Search among single layers for a prescribed effective electron mass

The search covers 10 single layers, with the aim of finding an effective electron mass of 0.4 mₑ (tolerance 0.1 mₑ). Candidates were calculated one after another with r2SCAN in the unnamed code.

The table below lists the band gap of each candidate as known from earlier calculations.

```
candidate    band gap (eV)
ScBiSb2Se6           1.129
Bi2Se3               1.463
Sb6Te4Se4S           0.859
Ta2MoO8              2.245
PbSO3                4.198
Sn2SbPCl2            1.105
Zr8IBrN8Cl6          2.239
Sn2AsPCl2            1.930
Sn2BiPCl2            0.661
Zr3TiS8              1.055
```

Earlier results for single layers show that those with a larger band gap mostly have a larger effective electron mass. This trend guided the choice of candidates. The search starts with Sn2SbPCl2, which gives 0.1 mₑ. The value lies below the target. Sn2AsPCl2, whose band gap is larger at 1.930 eV, was calculated next and gives 0.1 mₑ. This is below the target, so a crystal with a larger band gap was chosen next: Zr8IBrN8Cl6, whose band gap is 2.239 eV. It gives 0.4 mₑ. This crystal meets the criterion, and the search stops here.